**A worked example: screening crystals that contain cerium by elastic constant C12**

Here we search among 14 crystals that contain cerium for an elastic constant C12 of 62.06 GPa. A result within 5.00 GPa counts as a match. We calculate the candidates one after another with PBEsol in VASP.

The table below lists the mean nearest-neighbour distance of each candidate, known from earlier calculations.

| candidate | structure | mean nearest-neighbour distance (Å) |
|---|---|---|
| CeO | rock salt | 2.4572 |
| Ce2ZrS6 | P-3m1 | 2.6955 |
| Ce3InO | Pm-3m | 2.6050 |
| CeIrAs | P6_3/mmc | 2.6701 |
| CeSn3 | Cu3Au type | 3.2788 |
| CeS | rock salt | 2.7993 |
| NaCeTi2O6 | Fm-3m | 2.0819 |
| CeRh3B | Pm-3m | 2.2620 |
| CeIr3B | Pm-3m | 2.2855 |
| Ce2SnO6 | P-3m1 | 2.2521 |
| Ce2TiO6 | P-3m1 | 2.1578 |
| CePdSn | half-Heusler | 2.8677 |
| LaCeO3 | P3m1 | 2.3785 |
| CeO2 | fluorite | 2.3373 |

Let us use what is already known about crystals that contain cerium. For these crystals, earlier results show that a larger mean nearest-neighbour distance mostly comes with a lower elastic constant C12, and this helps us decide which candidate to try.

1. To begin, we calculate CeIr3B and obtain an elastic constant C12 of 168.43 GPa.
2. To bring the value down, a crystal with a larger mean nearest-neighbour distance is needed. CePdSn, with a mean nearest-neighbour distance of 2.8677 Å, gives 62.81 GPa.

We can stop here: this crystal meets the target of 62.06 GPa.